### What pressure gives Ga2In2Te3Se (Fmm2) the wanted change in volume per atom

I search for the pressure that gives Ga2In2Te3Se (Fmm2) a change in volume per atom of -13.498 % (tolerance 0.500 %), calculating with PBE in VASP. The settings available to me are 1.5, 3, 4.5 and 6 GPa, and no others.

The first setting I try is 6 GPa. Result: -16.976 %. Result of the first run too low, and that run used the extreme setting at its end of the range. So I can only move one way. 4.5 GPa gives -13.572 %. That is within the tolerance, so I stop here after two runs.